The goal is a band gap of 9.174 eV for CF4 (C2/c), within 0.030 eV. We vary the pressure and calculate with rVV10 in the unnamed plane-wave code. Calculations are available only at 0, 1, 2, 3 and 4 GPa.

The first run, at 0 GPa, gives 9.012 eV.

The search began at an end of the available settings. That result falls short of the target. The next candidate is 2 GPa, on the only side left. It yields 9.326 eV.

A linear estimate from the last two runs gives about 1.0 GPa. We run at 1 GPa, the closest setting, and obtain 9.195 eV.

It matches the target of 9.174 eV within the tolerance. No further runs are needed.